Matching a target density of states near the Fermi level among films that contain vanadium

Calculations with PBE in VASP were made for one candidate after another, to find among 12 films that contain vanadium one with a density of states near the Fermi level of 0.421 states/eV per atom within 0.030 states/eV per atom. Before the search, the mean nearest-neighbour distance of each candidate was known from earlier calculations. The values were these.

```
candidate     crystal structure                   film  mean nearest-neighbour distance (Å)
TiVC2(10-10)               R-3m                  4.3 Å                                1.962
VAlCoCu(110)               P4mm                  7.8 Å                                2.396
VAu4(110)                  I4/m                 13.8 Å                                2.814
VC(001)               rock salt                 14.6 Å                                2.025
VO2(100)                      –  9 Å, O at the surface                                1.843
VCr2Te4(001)               C2/m                 18.4 Å                                2.696
VFe(110)              CsCl type                  6.1 Å                                2.420
VMnP(100)                P4/nmm                  3.5 Å                                2.386
VP(10-10)             NiAs type                  5.4 Å                                2.353
VMnO4(001)               P2_1/c                  9.8 Å                                1.812
HfVO4(010)                 Cmmm                 13.3 Å                                1.940
VNi4Mo(100)                C2/m                  4.2 Å                                2.453
```

The choice of candidates followed earlier results for films that contain vanadium, in which a larger mean nearest-neighbour distance mostly came with a higher density of states near the Fermi level.

VMnO4(001) was calculated first and gave 0.295 states/eV per atom. The value lay below the target. TiVC2(10-10), with a larger mean nearest-neighbour distance of 1.962 Å, was calculated next and gave 0.636 states/eV per atom. A linear estimate from the last two results placed the target near a mean nearest-neighbour distance of 1.867 Å. The closest remaining candidate was VO2(100), at 1.843 Å, which gave 0.401 states/eV per atom. With this result, the crystal that had been sought was found after three runs.